## Target band gap for In8TeSe6S (R3m): search over biaxial strain in the (0001) plane

For In8TeSe6S (R3m), the biaxial strain in the (0001) plane is varied until the band gap comes to 0.825 eV within 0.030 eV. Runs use SIESTA 5.4.2 with PBEsol+D3(BJ). The structures were relaxed beforehand with PBE+D3(BJ). Calculations can be run at -3, -2, -1 and 0 % and at no other settings.

Run 1 at 0 %: 0.276 eV. Result of the first run, at the edge of the range: too low. The search therefore moves to the only side left and runs -2 %, obtaining 0.644 eV. A straight line through the last two runs reaches the target at about -3.0 %. The nearest available setting, -3 %, gives 0.831 eV. The tolerance is met, which completes the search after three runs.